Protocol: the biaxial strain in the (0001) plane needed for a target volume per atom of ZnCdTe2 (P3m1)

Aim: the biaxial strain in the (0001) plane that brings the volume per atom of ZnCdTe2 (P3m1) to 30.12 Å³, within 0.10 Å³. Method: bond-order in LAMMPS 22 Jul 2025. I can run the calculations only at the following settings: -3, -1.5, 0, +1.5 and +3 %.

My first calculation is at 0 %, with a result of 30.70 Å³.

The result so far is too high. Since stretching a crystal usually gives it more volume, I move to -1.5 %, which gives 30.11 Å³. This is close enough to 30.12 Å³, so no further run is needed.